The aim is to find the biaxial strain in the (001) plane at which the density of Ti2C (Fd-3m) reaches 4.575 g/cm³, within 0.009 g/cm³. This is determined by calculations with GFN1-xTB in tblite 0.8.0. Runs can be performed at -1.5, 0, +1.5 and +3 %, and at no other setting.

At 0 %, the first run yields 4.698 g/cm³. It is known that stretching a crystal usually lowers its density. As the value was too high, the search moved to +3 %, and the result was 4.581 g/cm³. This lies within the tolerance of the target value, and the search ends here.